The task is to find which of 11 crystals that contain iron has a volume per atom of 11.419 Å³, within 0.300 Å³. The volume per atom is calculated for one candidate at a time with PET-OMat-S in UPET 0.3.1. The candidates and their known mean atomic mass are listed below.

| candidate | mean atomic mass (u) |
|---|---|
| Fe2Ni2Pt5Si (P4/mmm) | 123.3 |
| Fe3Sn (Cu3Au type) | 71.6 |
| CaFeSbF (P4/nmm) | 59.2 |
| InFeCuMo (P4mm) | 82.5 |
| MnAl2FeSn2 (P-4m2) | 67.0 |
| MnFe3CoNi3 (P-4m2) | 57.2 |
| Fe9Pt2Ge (Cmmm) | 80.4 |
| Fe14CoNiN4 (I4/mmm) | 47.8 |
| FeCo (I4_1/amd) | 57.4 |
| AlFe6SnC2 (P4/mmm) | 50.5 |
| FeN (zinc blende) | 34.9 |

Within crystals that contain iron, earlier results associate a higher mean atomic mass mostly with a larger volume per atom, which guides the choice.

1. Fe14CoNiN4 is calculated first. Its volume per atom is 10.854 Å³.
2. Since the value falls short of the target, the search moves to a higher mean atomic mass and takes AlFe6SnC2 (50.5 u). Its result is 10.786 Å³.
3. The result for AlFe6SnC2 moved away from the target, contrary to the rule of thumb, so the mean atomic mass alone does not determine the outcome. The search continues. As the result lies below the target, MnFe3CoNi3 is chosen next for its higher mean atomic mass of 57.2 u. It yields 11.188 Å³.

The result agrees with the target of 11.419 Å³ within the tolerance, and this crystal is therefore the one that was sought.